## Picking, from point defects in crystals that contain oxygen, a crystal with a chosen change in volume per atom

The task is to find, among 11 point defects in crystals that contain oxygen, a crystal whose change in volume per atom is 9.9 % within 0.2 %. Each candidate is computed in turn with r2SCAN+rVV10 in the unnamed plane-wave code. The distance to the site's neighbours of each candidate is known from earlier calculations and is listed in the table below.

```
candidate	crystal structure	defect	mean distance to neighbours (Å)
ZrSiO4	I4_1/amd	Lu-doped, cell of 48 atoms	2.2744
TiO2	rutile	12.5% La	2.3441
LiNbO3	R3c	Pt-doped, cell of 70 atoms	2.3285
ScNbO4	P2/c	Ge-doped, cell of 48 atoms	1.9076
Ca2VO3	C2/m	Zr-doped, cell of 48 atoms	2.2689
MgAl2O4	Cmcm	As-doped, cell of 70 atoms	2.0950
NiIClO8	R3	N-doped, cell of 33 atoms	1.4928
ZrO2	P2_1/c	Mn-doped, cell of 24 atoms	2.0931
La2MgGeO6	R-3	Bi-doped, cell of 70 atoms	2.1430
ZnAg2SiO4	Pc	Cd-doped, cell of 32 atoms	2.1546
BaZr2SnO6	Pmm2	Au-doped, cell of 40 atoms	2.3372
```

For point defects in crystals that contain oxygen, a larger distance to the site's neighbours mostly goes with a larger change in volume per atom, as earlier results show. We use this to choose.

We begin with Pt-doped LiNbO3 and obtain 1.3 %. As the value falls short of the target, the next candidate should have a larger distance to the site's neighbours. This is TiO2 with 12.5% La, at 2.3441 Å, which gives 9.9 %. Here we have found the crystal in question, and no further run is needed.